This search looks for a crystal with a linear thermal expansion coefficient at 300 K of 23.06 ×10⁻⁶/K, within 0.40 ×10⁻⁶/K, among 12 crystals of space group P4/mmm. Each candidate in turn gets a PET-OMAD-S calculation in UPET.

For each candidate, earlier calculations supply the bulk modulus, shown in the table that follows.

```json
[
  {"candidate": "TaAl3", "bulk modulus (GPa)": 107},
  {"candidate": "Y2BiAs", "bulk modulus (GPa)": 64},
  {"candidate": "Al2CuIr", "bulk modulus (GPa)": 169},
  {"candidate": "InPt5P", "bulk modulus (GPa)": 219},
  {"candidate": "LaSnPb2", "bulk modulus (GPa)": 48},
  {"candidate": "VPd", "bulk modulus (GPa)": 208},
  {"candidate": "Sc2BiSb", "bulk modulus (GPa)": 68},
  {"candidate": "Ta3NbC4", "bulk modulus (GPa)": 299},
  {"candidate": "CoRuSi2", "bulk modulus (GPa)": 241},
  {"candidate": "AlCoCu2", "bulk modulus (GPa)": 166},
  {"candidate": "NiRu", "bulk modulus (GPa)": 273},
  {"candidate": "RhIr", "bulk modulus (GPa)": 334}
]
```

The search draws on earlier results for crystals of space group P4/mmm, which show that a higher bulk modulus mostly comes with a smaller linear thermal expansion coefficient at 300 K.

First, we calculate Ta3NbC4 and obtain 6.49 ×10⁻⁶/K.

To bring the result up toward the target, we choose a lower bulk modulus: LaSnPb2 with 48 GPa, giving 22.84 ×10⁻⁶/K.

This meets the target of 23.06 ×10⁻⁶/K, and the search stops after two runs.